Matching a set Debye temperature within crystals that contain tin

This section looks for a crystal among 10 crystals that contain tin whose Debye temperature is 168 K, within 4 K. Candidates are calculated one after another with PET-OMat-S in UPET.

Each candidate's mean nearest-neighbour distance comes from earlier calculations and is shown in the following table.

| candidate | structure | mean nearest-neighbour distance (Å) |
|---|---|---|
| Zn2Sn2As3P | C2 | 2.479 |
| SiSn | P-6m2 | 2.505 |
| BeCu2SnSe4 | Aem2 | 2.334 |
| Mg2Cu2SnSb | Pmn2_1 | 2.687 |
| Si5Sn3 | Cmm2 | 2.494 |
| Al8Sn3C3 | C2/m | 2.155 |
| SnPbTe2 | R-3m | 3.231 |
| SnSb | rock salt | 3.090 |
| Pt3Sn | Cu3Au type | 2.870 |
| Ni3SiSn3 | Cm | 2.513 |

For crystals that contain tin, earlier results suggest that the Debye temperature is mostly lower where the mean nearest-neighbour distance is larger. Candidates are chosen with this in mind.

For Ni3SiSn3, the first candidate, the result is 304 K.

With the result too high, SnPbTe2 follows, having a larger mean nearest-neighbour distance of 3.231 Å. It gives 170 K.

Here the search is complete. This is the crystal that matches 168 K.